For YClO (P4/nmm), we search for the thickness of a film with (100) faces that brings the mean nearest-neighbour distance to 2.3810 Å, within 0.0020 Å. Each run uses PBEsol in GPAW. The available runs use 3.9, 5.8, 7.7 and 9.7 Å, and nothing lies in between.

The search begins at 3.9 Å, which gives 2.3644 Å.

The search starts at the end of the available range, but the value there is too low. As a result, every remaining candidate lies on one side, and 5.8 Å comes next. It yields 2.3813 Å. This lies within the tolerance, so the search stops after two runs.